Among 10 crystals of space group Amm2, we looked for a band gap of 0.40 eV, within 0.07 eV. The band gap was computed with r2SCAN in the unnamed plane-wave code for one candidate at a time.

The candidates and their mean nearest-neighbour distance, taken from earlier calculations, are given below.

\begin{tabular}{lr}
\hline
candidate & mean nearest-neighbour distance (Å) \\
\hline
Ti2Pd3WGe3 & 2.5365 \\
HfWO5 & 1.9038 \\
Th3Co3SnPb2 & 2.8034 \\
K4Na4ICl3O2 & 2.4680 \\
TiTaSi4 & 2.5030 \\
Zn2Cd2SeS3 & 2.4152 \\
Mg2ZnCdO4 & 1.9817 \\
Al3InSbAs2P & 2.6129 \\
Si7Sn & 2.3828 \\
In4Ag3 & 2.9269 \\
\hline
\end{tabular}

For crystals of space group Amm2, earlier results show that the band gap is mostly smaller where the mean nearest-neighbour distance is larger. The search made use of this. The first candidate is TiTaSi4. Its band gap is 0.00 eV. The value is too low. The next candidate, Si7Sn, has a smaller mean nearest-neighbour distance of 2.3828 Å and gives 0.38 eV. This crystal meets the target of 0.40 eV, and the search ends.